### Which pressure gives AlCuAg2 (P4/mmm) the wanted maximum zone-centre phonon frequency without LO shift

The goal is the pressure at which AlCuAg2 (P4/mmm) has a maximum zone-centre phonon frequency without LO shift of 309 cm⁻¹, to within 4 cm⁻¹. Runs use MACE-MPA-0 in MACE 0.3.16. Settings available for runs: 0, 4, 8 and 16 GPa. Intermediate values are not covered.

A first run at 0 GPa yields 232 cm⁻¹. 4 GPa is tried next and gives 256 cm⁻¹. It was the only direction left, because the first run used an extreme setting and its value was too low. A straight line through the last two runs reaches the target at about 12.8 GPa. The nearest available setting is 16 GPa, which gives 311 cm⁻¹. That is close enough to the target of 309 cm⁻¹, and no further runs are needed.

The following table gives every run from this page in the order it was made.

```
pressure (GPa),"max. phonon at Γ, no LO shift (cm⁻¹)"
0,232
4,256
16,311
```